The task is to find, among 8 crystals of space group F-43m, a crystal whose band gap is 4.7 eV. A deviation of 0.1 eV is allowed. The calculations use PBE0 in VASP, one crystal after another. Structure relaxation was done earlier, with PBEsol.

For every candidate we already know the mean atomic mass. The table gives it.

```
candidate,mean atomic mass (u)
GaAlAs2,61.6
KSrHfBiO6,61.0
SrLiHfBiO6,57.8
BaNaCeAsO6,47.1
Mg4SiGeO8,23.3
Mg4SiPbO8,32.9
GeSnO4,42.6
Mg4SiSnO8,26.6
```

What do earlier results tell us? For crystals of space group F-43m, the band gap is mostly smaller when the mean atomic mass is higher. We pick candidates with this in mind.

1. Start with SrLiHfBiO6. Its band gap is 4.0 eV.
2. The result lies below the target. So we turn to BaNaCeAsO6, which has a lower mean atomic mass of 47.1 u. Its value is 4.4 eV.
3. By a linear estimate, the target needs a mean atomic mass of about 39.1 u. The nearest crystal left is GeSnO4, with 42.6 u. Its value is 4.6 eV.

This crystal is the one we were looking for.